**Looking for the thickness of a film with (110) faces that gives MgSiN2 (I-42d) the wanted band gap**

Task: tune the thickness of a film with (110) faces until MgSiN2 (I-42d) has a band gap of 2.72 eV, within 0.02 eV. All runs are PBEsol in GPAW 26.7.0. The available settings are limited to 4.9, 8.1, 11.4 and 14.7 Å, and the answer must be sought among these.

The first run, at 14.7 Å, gives 2.77 eV.

Since the first run already used an extreme setting and its value was too high, the search can only move one way. 8.1 Å is next and gives 2.54 eV.

The target lies between the results at 8.1 Å and 14.7 Å, so next we tried 11.4 Å, in between. It gives 2.72 eV.

Close enough to 2.72 eV, so we're done.

All runs so far, in the order we ran them:

```
thickness (Å)  band gap (eV)
14.7                    2.77
8.1                     2.54
11.4                    2.72
```